We search 12 crystals that contain indium for a formation energy of −2.338 eV/atom, within 0.100 eV/atom, calculating one candidate at a time with PBE in the unnamed plane-wave code. The table lists the mean atomic mass of each candidate, which we already know.

\begin{tabular}{lrr}
\hline
candidate & structure & mean atomic mass (u) \\
\hline
In4P3N & R3m & 71 \\
YInSiGeO7 & P1 & 38 \\
YIn2N3 & Cmcm & 60 \\
Mn3Ga2InNi6 & P-3m1 & 64 \\
GaInP2 & Amm2 & 62 \\
GaInSb2 & C2/m & 107 \\
Sc2GaInO6 & P1 & 37 \\
ScAlIn2N4 & Fmmm & 45 \\
GaInO3 & Cm & 47 \\
Hf4Ta2In5 & C2/c & 150 \\
GaIn4As5 & Imm2 & 90 \\
ZnIn2Ag & Heusler & 101 \\
\hline
\end{tabular}

For crystals that contain indium, earlier results link a higher mean atomic mass to a higher formation energy in most cases. We let this steer the search.

We start with GaInO3, whose formation energy comes out at −1.591 eV/atom. We need a lower value, so we choose YInSiGeO7, with a lower mean atomic mass of 38 u. Its result is −2.399 eV/atom. This is the crystal we are looking for, so the search stops here.